# The band gap of crystals of space group P2_1 and a search for a set value

The task is to find, among 8 crystals of space group P2_1, a crystal whose band gap is 3.41 eV within 0.10 eV. Each candidate is calculated in turn with PBE, using the unnamed plane-wave code. Before the search, the volume per atom of each candidate is known from previous calculations, as listed below.

```
candidate  volume per atom (Å³)
BeCdS4                     19.0
MgO                        12.2
Hf2O3                      13.4
BeH2                        8.7
C                           5.7
Bi2Te2O                    29.6
HfO2                       12.1
Sc2NF3                     13.8
```

The choice of candidate rests on a trend from earlier results for crystals of space group P2_1. Those with a larger volume per atom mostly show a smaller band gap.

1. For the first candidate, Bi2Te2O, the result is 0.89 eV.
2. This is too low, so the next candidate has a smaller volume per atom: BeCdS4, at 19.0 Å³. It gives 1.73 eV.
3. The value falls short of the target. A crystal with a smaller volume per atom is next, MgO with 12.2 Å³, and it gives 3.36 eV.

The match is within the tolerance, so the search over crystals is complete.